### Target volume per atom for HfTi2CN2 (P3m1): scan of biaxial strain in the (11-20) plane

At which biaxial strain in the (11-20) plane does the volume per atom of HfTi2CN2 (P3m1) reach 10.10 Å³ within 0.03 Å³? Determined by calculations with PBE in CP2K. Of all settings, only -4.5, -3, -1.5 and 0 % can be used for runs.

The first run, at 0 %, gives 10.56 Å³.

Current value: too high. Because stretching a crystal usually gives it more volume, the search moves to -3 % and obtains 10.12 Å³. That matches 10.10 Å³ within tolerance, and the search stops here, after two runs.